The question here is which biaxial strain in the (110) plane sets the strain normal to the plane of Sn (I4/mmm) to -1.3 %, within 0.3 %, and we answer it with PBEsol calculations in ABINIT. Only the settings -2.4, -1.2, +1.2 and +2.4 % are open to calculation.

Our first run uses +2.4 % and returns -3.2 %. The value so far is too low. Since a crystal that is stretched in a plane usually gets thinner across it, the next run moves to -1.2 %, which gives 1.3 %. A straight line through the two latest results crosses the target near +0.9 %. We therefore calculate at +1.2 %, the nearest setting, and get -1.5 %. This is close enough to the target of -1.3 %, which ends the search after three runs.

All runs discussed above appear below, listed in the order in which they ran.

| strain (%) | normal strain (%) |
|---|---|
| 2.4 | -3.2 |
| -1.2 | 1.3 |
| 1.2 | -1.5 |